### Which pressure gives Sn2TeSe (R-3m) the required volume per atom

We search for the pressure that brings the volume per atom of Sn2TeSe (R-3m) to 27.08 Å³ within 0.10 Å³, using PBEsol in VASP. We can run calculations only at 0, 1.5, 3 and 6 GPa.

A first calculation at 0 GPa returns 28.59 Å³.

The current result is too high, and pressure lowers the volume per atom. The search therefore tries 3 GPa next and obtains 27.12 Å³.

The result lies within the tolerance, which ends the search after two runs.